Screening crystals of space group P-6m2 that contain nitrogen by lattice parameter a

We search 13 crystals of space group P-6m2 that contain nitrogen for one with a lattice parameter a of 2.85 Å, within 0.03 Å. Each candidate is calculated in turn with r2SCAN+D3(BJ) in GPAW. The mean atomic mass is already known for every candidate and is listed below.

```
candidate,mean atomic mass (u)
AlBN2,16
AlB7N8,13
Al4PN3,23
B4PN3,15
GaBPN,31
AlB3N4,14
AlBAsN,32
AlBSbN,43
Al3B5N8,15
CdSiN2,42
B4AsN3,20
B4SbN3,26
MgSiN2,20
```

Earlier results for crystals of space group P-6m2 that contain nitrogen show that those with a higher mean atomic mass mostly have a larger lattice parameter a. This guides the choice of candidates.

For B4SbN3, the first candidate, the lattice parameter a is 2.97 Å. This is too high, so we go to a crystal with a lower mean atomic mass: Al4PN3, whose mean atomic mass is 23 u. It gives 3.37 Å. This goes against the rule of thumb, since Al4PN3 moved away from the target. The mean atomic mass is clearly not the only factor, and the search goes on. We need a lower value, so we choose AlB3N4 with its lower mean atomic mass of 14 u. It gives 2.70 Å. A straight line through the last two points reaches the target at a mean atomic mass near 16 u. The best match left is AlBN2, with a mean atomic mass of 16 u, which gives 2.86 Å. This crystal meets the target of 2.85 Å, so the search stops after four runs.